Candidates are drawn from 14 crystals that contain ruthenium, and for each in turn the shear modulus is calculated with PET-MAD-S 1.6 in UPET. The aim is a value of 81.18 GPa, within 3.00 GPa. Values of the volume per atom from earlier calculations are given for each candidate in the table below.

\begin{tabular}{lr}
\hline
candidate & volume per atom (Å³) \\
\hline
AuRu (WC type) & 15.401 \\
ZrRu3N4 (C2/m) & 10.190 \\
Ru2W (cubic Laves) & 14.685 \\
RuSb2 (Pnnm) & 21.558 \\
PtRhRu2 (P4mm) & 13.990 \\
NbAlRu (Amm2) & 15.456 \\
RuGe (P2\_13) & 14.441 \\
Al2CoRu (P4/mmm) & 12.405 \\
Ga2Ru (P4/mmm) & 16.791 \\
RuSi (CsCl type) & 12.373 \\
MgZrInRu (P4mm) & 19.162 \\
RuSn2 (I4/mcm) & 19.509 \\
Al6Ru (R-3) & 14.573 \\
ZrHfTiRuN4 (P2/m) & 10.683 \\
\hline
\end{tabular}

Earlier results for crystals that contain ruthenium show that those with a larger volume per atom mostly have a lower shear modulus. This guides the choice of candidate.

Starting with RuSi, one obtains 128.90 GPa. The result exceeds the target. The next candidate is therefore Ga2Ru, whose volume per atom is larger at 16.791 Å³, and it yields 73.10 GPa. A straight line through the last two results puts the target at a volume per atom of about 16.151 Å³. Of the candidates left, NbAlRu comes nearest (15.456 Å³), and it gives 72.24 GPa. The value for NbAlRu departs from the target rather than approaching it, so the volume per atom is only a partial guide. With the result below the target, Al6Ru follows, having a volume per atom of 14.573 Å³, which is smaller. Its result is 81.72 GPa. That result is within the tolerance, and this crystal is therefore the one sought.